Suppose we need the volume per atom of Si11Ge3C2 (Cm) to be 18.252 Å³, within 0.080 Å³. We find the share of Ge replaced by Sn that achieves this by calculating with PBEsol in GPAW at one setting after another. The calculations can only be run at the following settings: 0, 33.3, 66.7 and 100 %.

A first run at 0 % returns 17.702 Å³.

With the starting setting at one extreme and its result too low, the remaining options all lay in one direction. Following that direction, 66.7 % was run next and gave 18.728 Å³.

The last two runs define a straight line, and it meets the target at about 36 %. Since 33.3 % is the nearest setting we can use, we run there and find 18.210 Å³.

This result meets the target within the tolerance, so we stopped the search at this point.

For reference, all of these runs are collected in the following table, in the order they were carried out.

```
share replaced (%)	volume per atom (Å³)
0	17.702
66.7	18.728
33.3	18.210
```